This search targets a transverse speed of sound of 3.734 km/s (within 0.070 km/s) among 9 crystals of four elements. I calculate candidates one by one with LDA in the unnamed plane-wave code.

Below, the candidates are listed with their mean atomic mass, which is already known.

```
candidate   structure  mean atomic mass (u)
Sn2Pb2Se3S     I4/mmm                115.10
MnInNiRh         Pmmm                 82.84
Cs2RbTaO8       I-42m                 55.02
Cs2TaNbO6      P4/mmm                 63.57
Ga2In2SbP3       Cmm2                 72.97
ScGaIn2O6          R3                 44.03
GaIn3SbP3         R3m                 78.61
BaLaFe2O6       Fm-3m                 48.39
AlGaIn2O6       P-6m2                 42.23
```

Among crystals of four elements, a higher mean atomic mass has mostly gone with a lower transverse speed of sound in earlier results, and I rely on this to choose among the candidates.

I begin with Sn2Pb2Se3S and find a transverse speed of sound of 2.120 km/s.

The result falls short of the target. I therefore choose Ga2In2SbP3, whose mean atomic mass is lower at 72.97 u, and obtain 2.659 km/s.

The value lies below the target, so I select ScGaIn2O6, with a lower mean atomic mass of 44.03 u. I find 3.419 km/s.

Since the value is too low, the next candidate should have a lower mean atomic mass. I take AlGaIn2O6 (42.23 u), which yields 3.704 km/s.

The value agrees with 3.734 km/s within the tolerance, so this crystal is the answer to the search.